Selecting by minimum optical phonon frequency from a set of crystals that contain phosphorus

Calculations with PBEsol in GPAW 26.7.0, one candidate at a time, are used to find which of 8 crystals that contain phosphorus has a minimum optical phonon frequency of 89 cm⁻¹, within 4 cm⁻¹. We start from known values. The volume per atom of each candidate has been calculated before, and the table shows the results.

```
candidate	structure	volume per atom (Å³)
LaAlAsP	P3m1	28.00
NaZnP	half-Heusler	18.47
CsCd4P3	P4/mmm	25.11
In4AsP3	Cm	25.92
LuCoCuP2	I-4m2	13.50
Ba2PBr	R-3m	36.21
LuZnAgP2	P3m1	18.14
In3As2P	Imm2	27.10
```

For crystals that contain phosphorus, earlier results suggest that the minimum optical phonon frequency tends to be lower when the volume per atom is larger. We let this guide the search.

Starting with NaZnP, we find a minimum optical phonon frequency of 174 cm⁻¹. Too high. We therefore choose LaAlAsP, whose volume per atom is larger (28.00 Å³), and find 25 cm⁻¹. Drawing a straight line through the last two points, we expect the target near a volume per atom of 23.91 Å³. The closest remaining candidate is CsCd4P3, at 25.11 Å³, which yields 39 cm⁻¹. The last step is to compare the remaining candidates with the range the search now calls for. By the search rule and the results so far, a volume per atom between 18.47 Å³ and 25.11 Å³ is needed to reach 89 cm⁻¹. None of the untried candidates has one. With three runs made in total, the search ends, and the closest result belongs to CsCd4P3, with 39 cm⁻¹.